This report tracks a search: we vary the biaxial strain in the (0001) plane for Ge3I4Br2 (P-3m1) until its density reaches 4.53 g/cm³ within 0.01 g/cm³, calculating with optB88-vdW in CP2K. We restrict the search to -2, -1, 0, +1 and +2 %, since the setup allows runs at these settings only.

The first run, at 0 %, gives 4.63 g/cm³. The current value is too high, and stretching a crystal usually lowers its density. The next run therefore uses +1 % and returns 4.58 g/cm³. The last two runs define a straight line that meets the target at roughly +2.0 %. We take +2 %, the nearest available setting, and obtain 4.53 g/cm³. We meet the target of 4.53 g/cm³ at +2 %, with 4.53 g/cm³. This takes three runs altogether.